This search covers 11 crystals of space group P-4m2, and the aim is an effective electron mass of 0.62 mₑ within 0.02 mₑ. Candidates are calculated one by one with r2SCAN in GPAW 26.7.0.

Listed below is the minimum direct gap of every candidate, as obtained in earlier calculations.

```
candidate  minimum direct gap (eV)
NaHfCuN2                       1.1
HfSnO4                         2.8
MgZn3Se4                       2.2
GaBAs2                         1.0
ZrHf3O8                        5.0
ScAlN2                         3.4
ZnCdTe2                        1.4
RbMgScN2                       2.6
Zr3HfS8                        1.2
RbCaScN2                       1.5
CdPbS2                         1.7
```

The choice draws on earlier results for crystals of space group P-4m2: those with a larger minimum direct gap mostly show a larger effective electron mass.

1. The first candidate is ZnCdTe2, with an effective electron mass of 0.10 mₑ.
2. The value lies below the target, so the search turns to a larger minimum direct gap and takes ScAlN2, at 3.4 eV. This gives 0.62 mₑ.

With this result, the crystal sought has been found.